To identify a crystal with a band gap of 5.863 eV (tolerance 0.100 eV) among 9 crystals that contain arsenic, candidates were calculated sequentially with HSE06@PBE in GPAW. Geometry relaxation had been carried out with PBE+D3(BJ) and was not repeated here.

Candidates and their known mean atomic masses:

| candidate | mean atomic mass (u) |
|---|---|
| AsPS3 (P2_1/c) | 40.4 |
| LiAsBr4 (C2/m) | 66.9 |
| Al2SbAsO8 (P222) | 31.6 |
| AuBiAsI (R3m) | 151.9 |
| SiPbAsP (R3m) | 85.3 |
| AlB3As4 (Pmm2) | 44.9 |
| AsH4F (P6_3mc) | 16.3 |
| SbAsTe2S (R3m) | 96.8 |
| Sb2As2Te3S3 (C2/m) | 87.2 |

Among crystals that contain arsenic, a higher mean atomic mass has mostly been found together with a smaller band gap in earlier results. This trend is used to select candidates.

1. The search starts with Sb2As2Te3S3, which gives 0.617 eV.
2. Below target. Next is AsH4F, with a lower mean atomic mass (16.3 u). Result: 5.907 eV.

This meets the target of 5.863 eV, so the search ends with this crystal after two runs.